We have 9 crystals that contain indium and want one with an elastic constant C12 of 20 GPa, give or take 3 GPa. The elastic constant C12 is obtained from MACE-MPA-0 calculations in MACE 0.3.16, for one candidate after another.

The following table collects the mean nearest-neighbour distance of the candidates, as found in earlier calculations.

```
candidate	mean nearest-neighbour distance (Å)
In4AsP3 (R-3m)	2.761
In2CdTe4 (I-4)	2.848
InAsO3 (R3m)	1.889
In2AsP (R3m)	2.614
Li6In5Cd (P3m1)	2.916
AgInTe2 (R3m)	2.799
ZnIn2O4 (spinel)	2.098
Ti4AlInC2 (P-6m2)	2.326
Sc4InN5 (R-3m)	2.267
```

We choose with a rule drawn from earlier results for crystals that contain indium: a larger mean nearest-neighbour distance mostly means a lower elastic constant C12.

We start with AgInTe2, whose elastic constant C12 comes out as 31 GPa. That is too high, so next we take a crystal with a larger mean nearest-neighbour distance: Li6In5Cd, whose mean nearest-neighbour distance is 2.916 Å. It gives 23 GPa. Since the result lies within the tolerance, this is the crystal sought and no further candidates need checking.